Which of 10 crystals of space group R-3c has a volume per atom of 22.0 Å³, within 0.5 Å³? The volume per atom is calculated for one candidate at a time with HSE06 in VASP 6.6.1. Known values of mean atomic mass for the candidates are listed in the following table.

<table>
<tr><th>candidate</th><th>mean atomic mass (u)</th></tr>
<tr><td>LaScO3</td><td>46.37</td></tr>
<tr><td>In2S3</td><td>65.16</td></tr>
<tr><td>AlBiO3</td><td>56.79</td></tr>
<tr><td>LaAlSe3</td><td>80.56</td></tr>
<tr><td>In2O3</td><td>55.53</td></tr>
<tr><td>SrTiO3</td><td>36.70</td></tr>
<tr><td>LaAlS3</td><td>52.41</td></tr>
<tr><td>SrZrO3</td><td>45.37</td></tr>
<tr><td>TlPbBr3</td><td>130.26</td></tr>
<tr><td>LaAlO3</td><td>42.78</td></tr>
</table>

Previous calculations on crystals of space group R-3c show that a larger volume per atom is mostly found together with a higher mean atomic mass. The next candidate is chosen with this in mind.

For the first candidate, In2O3, the volume per atom comes out as 12.7 Å³. The last value being too low, LaAlSe3 follows, with a higher mean atomic mass of 80.56 u. It returns 23.7 Å³. Being too high, the last result points to a lower mean atomic mass. In2S3, with 65.16 u, is calculated next and gives 22.1 Å³. This crystal therefore meets the requirement, and the search concludes after three runs.